Tuning the density of CdS (wurtzite) through the strain along [0001] under uniaxial stress

To find the strain along [0001] under uniaxial stress at which CdS (wurtzite) has a density of 4.782 g/cm³, within 0.007 g/cm³, a series of Stillinger-Weber calculations was run in LAMMPS. Only the settings -2.4, -1.2, 0, +1.2 and +2.4 % were available for the runs.

At 0 %, the first calculation gives a value of 4.830 g/cm³.

At this point the result is too high. It is known that stretching a crystal usually lowers its density. This points the search toward +2.4 %, where the value is 4.760 g/cm³.

A linear estimate from the last two results places the target near +1.6 %, so the next run is at +1.2 %, the closest available setting. It yields 4.796 g/cm³.

Both neighbouring settings, +1.2 % and +2.4 %, miss the tolerance, although the target of 4.782 g/cm³ lies between their results. The search therefore reports +1.2 % as the closest, with 4.796 g/cm³. Interpolating linearly between the two results gives an estimate of about +1.7 %.